Biaxial strain in the (0001) plane as a control on the mean nearest-neighbour distance of MgSO (R3m)

The aim is to find the biaxial strain in the (0001) plane at which MgSO (R3m) attains a mean nearest-neighbour distance of 1.8864 Å, to within 0.0010 Å. Calculations with PBEsol in VASP provide the answer. Runs are available at -0.8, 0, +0.8 and +1.6 % and at no other settings.

The search starts at +0.8 %, where the result is 1.8833 Å.
The current result is too low, and stretching a crystal usually moves its atoms apart. The next run therefore uses +1.6 % and yields 1.8882 Å.
No available setting meets the target. The target of 1.8864 Å lies between the results for +0.8 % and +1.6 %, which are neighbours, and +1.6 % comes closest with 1.8882 Å. Linear interpolation between them places the target near +1.31 %.